I search for the strain along a shortest lattice vector under uniaxial stress that gives As2Te3 (single layer) an ionisation energy of 4.57 eV (tolerance 0.01 eV), calculating with PBE in PySCF 2.15.1. I did not relax the structures with the method used for these numbers. They were relaxed with PBEsol first. My calculations are restricted to -1.5, -0.75, 0, +0.75 and +1.5 %, so the answer has to come from those runs.

The first setting I try is 0 %. Result: 4.63 eV. Too high, and the direction is unknown after one run. Second run at +1.5 %: 4.69 eV. Taking the last two points as a straight line puts the target at roughly -1.50 %, so I go to -1.5 %, the nearest setting. It gives 4.53 eV. From a straight line through the last two runs the target should lie at about -0.75 %. At -0.75 %, the closest I can use, I get 4.57 eV. This is close enough to 4.57 eV, and the search ends.